## Looking for the pressure that gives TiTaSiC (R3m) the wanted lattice parameter a

We want the lattice parameter a of TiTaSiC (R3m) at 3.0539 Å, within 0.0020 Å, and need the pressure that gets us there. Method: PBE, program: GPAW. The available settings are limited to 0, 1.5, 3, 4.5 and 6 GPa, and the answer must be sought among these.

The first run, at 6 GPa, gives 3.0448 Å. With the value too low and knowing that pressure usually shortens the lattice parameters, we step over to 4.5 GPa. That run gives 3.0527 Å. This falls within the tolerance of the target, and the search ends after two runs.